The aim is to determine the strain along [010] under uniaxial stress at which the volume per atom of AlGa5PN5 (Cm) reaches 12.516 Å³ to within 0.006 Å³. The question is addressed through calculations with r2SCAN+rVV10 in VASP. Runs were possible at -0.5, 0, +0.5 and +1 % only, and the discussion below is confined to these settings.

The first calculation, at 0 %, gives 12.468 Å³.

At +0.5 %, the calculation gives 12.498 Å³. This setting was selected because the preceding value was too low and because stretching a crystal usually gives it more volume.

A linear estimate based on the last two runs places the target near +0.80 %. The closest setting that can be used is +1 %, and there the result is 12.529 Å³.

No available setting reproduces the target of 12.516 Å³ within the tolerance. The target lies between the results for the neighbouring settings +0.5 % and +1 %, yet neither is sufficiently close. The nearer of the two is +1 %, with 12.529 Å³, and a linear interpolation between the two results reaches the target at approximately +0.79 %.